Candidate search for a specified effective electron mass among crystals that contain titanium

Calculations with PBEsol+U in Quantum ESPRESSO 7.5 were run on one candidate at a time to find which of 10 crystals that contain titanium had an effective electron mass of 0.399 mₑ, within 0.070 mₑ. Structural relaxation had been done earlier with PBEsol, and those structures were used as input.

Earlier calculations had already given band gap for every candidate. These values are listed below.

```
candidate	band gap (eV)
BaTiO3 (Amm2)	2.5
BaSrTi2O6 (R3m)	2.4
Sr3ZrTi2O9 (P-3m1)	2.4
KLaTi2O6 (Fm-3m)	2.0
TiSiO4 (F-43m)	4.3
Ba2TiPbO6 (P4mm)	1.0
Sr4ZrHf2TiO12 (P4/m)	2.9
MgTiO3 (R3m)	2.2
Mg2TiSnO6 (R3)	3.3
TiC2O6 (C222)	2.8
```

In earlier results for crystals that contain titanium, a larger effective electron mass was mostly found where the band gap was larger. This trend guided the search.

TiSiO4 was calculated first and gave 3.870 mₑ.

Being too high, the value called for a crystal with a smaller band gap. KLaTi2O6, at 2.0 eV, was chosen and gave 0.597 mₑ.

To bring the value down toward the target, Ba2TiPbO6 was taken next for its smaller band gap of 1.0 eV. The result was 0.426 mₑ.

With a result within the tolerance around the target of 0.399 mₑ, this crystal was taken as the match after three runs.